We determine, with PBE calculations in CP2K, the pressure that brings the mean nearest-neighbour distance of PbAs2O6 (P-31m) to 1.9353 Å within 0.0020 Å. Calculations are available only at 0, 2.5, 5, 7.5 and 10 GPa.

A first calculation at 7.5 GPa gives 1.9272 Å. It is known that pressure usually brings the atoms closer together. With the value so far too low, the search moves to 5 GPa, which yields 1.9351 Å. This run is within the tolerance, and the search concludes after two runs.